# Finding the biaxial strain in the (100) plane that gives AlCu3Ag4 (Pmm2) the wanted density

Goal: the biaxial strain in the (100) plane that brings the density of AlCu3Ag4 (Pmm2) to 8.60 g/cm³, within 0.01 g/cm³. Each run is a calculation with CHGNet 0.3.0 in the chgnet package. For reference, the settings that can be run are 0, +1, +2 and +3 %. Values in between cannot be computed directly.

The first run, at 0 %, gives 8.74 g/cm³. So far the result is too high. It is known that stretching a crystal usually lowers its density. That points to +2 % as the next setting, and it gives 8.61 g/cm³. With this result inside the tolerance, the search is complete after two runs.